Tuning the density of states near the Fermi level of Ti2ZnSn (Pmmm) by thickness of a film with (110) faces

For Ti2ZnSn (Pmmm), we want the thickness of a film with (110) faces at which its density of states near the Fermi level equals 1.109 states/eV per atom within 0.008 states/eV per atom. Runs with r2SCAN in the unnamed code settle this. Calculations were possible only at 4.7, 7.1, 9.5 and 11.8 Å.

The search begins at 11.8 Å, with a result of 0.975 states/eV per atom. With the first run at an extreme setting and its value too low, every remaining setting lies on one side of it. Of these, we take 9.5 Å next, and it gives 0.979 states/eV per atom. The last step went the right way but not far enough, so we go further, to 4.7 Å. It gives 1.141 states/eV per atom. With the target between the results at 4.7 Å and 9.5 Å, 7.1 Å is the natural next choice. It gives 1.109 states/eV per atom. That is close enough to the target of 1.109 states/eV per atom, and the search stops after four runs.